Target: strain normal to the plane of Ga4Sb2AsP (Cm) equal to 1.6 % (tolerance 0.2 %). Varied: biaxial strain in the (001) plane. Method: SevenNet-0, SevenNet. No runs are provided outside the set -1.6, -0.8, +0.8 and +1.6 %.

Run 1: +0.8 %, result -0.8 %. -1.6 % is chosen next. The value so far is too low, and a crystal that is stretched in a plane usually gets thinner across it. The run with -1.6 % gives 1.6 %. The result matches 1.6 % within the tolerance. The search ends after two runs.